Screening crystals that contain nitrogen for a given effective hole mass

Using r2SCAN+rVV10 in VASP, we calculate the effective hole mass of 15 crystals that contain nitrogen one by one until a value of 0.60 mₑ, within 0.02 mₑ, is found. The crystal structures had been relaxed with r2SCAN before these calculations.

The band gap of each candidate is known from earlier calculations and is listed below.

| candidate | band gap (eV) |
|---|---|
| Ga3AlN4 (Cm) | 2.9 |
| CaTiN2 (P3m1) | 1.9 |
| GaB4N5 (R3m) | 2.7 |
| Si2SnN4 (Imma) | 2.3 |
| YAl4N5 (I4/mmm) | 1.1 |
| Al2GaIn2N5 (I-4m2) | 1.3 |
| Mg2TaN3 (C2/m) | 1.5 |
| B6P5N (Cm) | 1.4 |
| Zr3Ge3N8 (P-6) | 1.9 |
| AlGa3P3N (Pmm2) | 1.0 |
| Sc2TaNbN4O2 (Amm2) | 1.6 |
| Al3Ga5N8 (P3m1) | 3.0 |
| Si2GeN4 (Imma) | 2.4 |
| Sc6Al3Ga2InN12 (P-1) | 1.7 |
| Al3B5N8 (P3m1) | 4.5 |

Earlier results for crystals that contain nitrogen show that those with a larger band gap mostly have a larger effective hole mass. This guides the choice of candidates.

Al2GaIn2N5 is calculated first and gives an effective hole mass of 0.44 mₑ. The value is too low. We therefore turn to CaTiN2, whose band gap is larger at 1.9 eV, and obtain 0.71 mₑ. Linear estimation from the last two results points to a band gap of about 1.7 eV. We take Sc6Al3Ga2InN12, whose band gap of 1.7 eV is the closest available, and obtain 0.65 mₑ. This is above the target, so a crystal with a smaller band gap is next: Mg2TaN3, with 1.5 eV. It gives 0.51 mₑ. Since the result falls short of the target, the next candidate has a larger band gap. This is Sc2TaNbN4O2 (1.6 eV), which gives 0.60 mₑ. This matches the target of 0.60 mₑ, so the search ends with this crystal.